Looking for the right ionisation energy among sheets that contain gallium

The task is to find, among 10 sheets that contain gallium, a crystal whose ionisation energy is 6.5 eV within 0.1 eV. We use PBE+D3(BJ) in GPAW and calculate one candidate after the other. The following table shows the band gap for all candidates, known from earlier calculations.

| candidate | form | band gap (eV) |
|---|---|---|
| Li3AlGa2S6 | 3 layers | 2.1 |
| GaS | turned 180°, S over Ga | 2.1 |
| GaTe | turned 180°, Te over a hollow | 0.9 |
| AlGaIn2Se6 | single layer | 1.2 |
| Ga4TeSe2S | 2 layers | 1.4 |
| Ga2In2TeS3 | single layer | 1.2 |
| GaInSeS | turned 180°, Se over Ga | 1.2 |
| GaSBr | single layer | 1.4 |
| Ga3InSe2S2 | single layer | 2.0 |
| GaTeCl | 3 layers | 2.2 |

Among sheets that contain gallium, earlier results show the ionisation energy mostly rising with the band gap: a larger band gap usually means a higher ionisation energy. This guides the search.

The first candidate is GaTe, and its ionisation energy comes out as 4.8 eV. We need a higher result, which points to a larger band gap. GaTeCl, with 2.2 eV, gives 6.5 eV. That meets the target of 6.5 eV within the tolerance, so this is the crystal we wanted.